### Lattice parameter a of MgSe (rock salt) as a function of share of Se replaced by S

Calculations with PBEsol in VASP were used to determine the share of Se replaced by S at which the lattice parameter a of MgSe (rock salt) reaches 5.313 Å, within 0.010 Å. No settings other than 0, 25, 50 and 100 % were considered in the calculations.

The value obtained in the first run, at 100 %, is 5.179 Å. A value that was too low was obtained in the first run, which used one of the two extreme settings. The remaining candidates all lay on one side, and 25 % was taken next. The result was 5.384 Å. By a linear estimate from the last two runs, the target lies at about 51 %. The run is made at the nearest available setting, 50 %, and gives 5.319 Å. The target of 5.313 Å is met at 50 %, with 5.319 Å, after three runs.